The search concerns NaF (rock salt): which pressure gives a linear thermal expansion coefficient at 300 K of 27.56 ×10⁻⁶/K, within 0.60 ×10⁻⁶/K? It is carried out with PBEsol in VASP. No settings other than 0, 1.5, 3, 4.5 and 6 GPa are available for runs.

First, 0 GPa is tried, giving 31.84 ×10⁻⁶/K. The result from the first run, made at one end of the settings, is too high. The search is thus confined to one side, and 3 GPa follows. The value obtained is 24.28 ×10⁻⁶/K. A straight line through the two latest results meets the target at about 1.7 GPa. The setting 1.5 GPa is taken as nearest and gives 27.51 ×10⁻⁶/K. The target is reached within the tolerance, and the search is stopped.